To find the pressure at which AlB2N3 (C2/m) has a change in volume per atom of −3.506 %, within 0.200 %, a series of r2SCAN+rVV10 calculations was run in VASP. Only the settings 0.5, 1, 1.5 and 2 GPa were available for the runs.

The first run, at 2 GPa, gives −4.555 %. The opening run sat at one end of the available settings, and the value it produced was too low. The remaining candidates all lie on one side, so 1 GPa comes next. Its result is −2.503 %. A straight line through the last two runs reaches the target at about 1.49 GPa. The nearest available setting is 1.5 GPa, which gives −3.572 %. The value is close enough to the target, and the search ends after three runs.